In this search, the setting that changes is the biaxial strain in the (001) plane, and the goal is a minimum direct gap of 4.29 eV for LaAl2BiO6 (P4_2/mcm), within 0.01 eV. All runs use HSE06@PBE in GPAW. These calculations start from structures that had already been relaxed, using r2SCAN rather than the method applied here. It helps to keep in mind that the calculations cover just -3, -2, -1 and 0 %, and nothing beyond these settings.

We begin at 0 %, which gives 4.41 eV. The first run already used a setting at one end of the available range, and its result came out too high. That leaves only settings on one side to try, so the next run uses −1 %. It gives 4.36 eV. The last two points, joined by a straight line, suggest about −2.4 %. So the next run is at −2 %, the nearest setting, with a result of 4.29 eV. The value now falls within the accepted range around the target, so the search is complete after three runs.